Calculations with PET-OMAD-S in UPET 0.3.1 are used to find, among 14 crystals of space group F-43m that contain cadmium, one whose bulk modulus equals 38.08 GPa within 2.00 GPa. One candidate is calculated at a time. Earlier calculations give the following values of mean nearest-neighbour distance for the candidates.

```
candidate   mean nearest-neighbour distance (Å)
MgIn4CdTe8                                2.851
LiMgCdPd                                  2.776
Li2TlCd                                   2.918
Na2CdPb                                   3.181
MgIn4CdSe8                                2.652
Li2CdAg                                   2.802
MgAl4CdS8                                 2.424
MgIn4CdS8                                 2.529
Li2MgCd                                   2.894
LiGaCdPt                                  2.717
Li2InCd                                   2.881
Li2CdIr                                   2.693
Li2CdPt                                   2.725
Cd8Te6SeS                                 2.684
```

In earlier results for crystals of space group F-43m that contain cadmium, the bulk modulus was mostly lower when the mean nearest-neighbour distance was larger. This tendency is used to select among the candidates.

Li2CdPt is taken first. Its bulk modulus comes out as 73.96 GPa. As the result exceeds the target, the next candidate should have a larger mean nearest-neighbour distance. Li2TlCd, with 2.918 Å, yields 37.87 GPa. With this result the target of 38.08 GPa is met within the tolerance, and this crystal is therefore the answer.